At which biaxial strain in the (10-10) plane does the volume per atom of MnFe2 (CdI2 type) reach 11.354 Å³, within 0.020 Å³? We answer this with SevenNet-0 calculations in SevenNet. Calculations are available only at -1.5, -0.75, 0, +0.75 and +1.5 %.

The first run, at -0.75 %, gives 11.161 Å³.
The value is too low. Since stretching a crystal usually gives it more volume, the next setting is +0.75 %, which gives 11.345 Å³.
This is within tolerance, and the search ends.